Aim: find which of 8 crystals of two elements has a density of states near the Fermi level of 0.364 states/eV per atom, within 0.010 states/eV per atom. The density of states near the Fermi level is calculated with PBE+D3 in GPAW, one candidate at a time. The crystal structures were relaxed beforehand with r2SCAN, a different method.

The mean atomic mass is already known for each candidate:

| candidate | mean atomic mass (u) |
|---|---|
| Cu2Pb (I4/mmm) | 111.43 |
| SiC (NiAs type) | 20.05 |
| Zn3Bi (I4/mmm) | 101.28 |
| MgCu2 (I4/mmm) | 50.47 |
| SiC (rock salt) | 20.05 |
| CaAg (Cmcm) | 73.97 |
| Zn3Sn (I4/mmm) | 78.71 |
| Li3Al2 (R-3m) | 14.96 |

Earlier results for crystals of two elements show a trend. Those with a higher mean atomic mass mostly have a higher density of states near the Fermi level. This guides the choice of candidates.

First candidate: SiC (rock salt). Its density of states near the Fermi level comes out at 0.144 states/eV per atom. The last result is too low, so the search moves to a higher mean atomic mass. Zn3Sn (78.71 u) gives 0.358 states/eV per atom. It matches 0.364 states/eV per atom within the tolerance. The search ends with this crystal.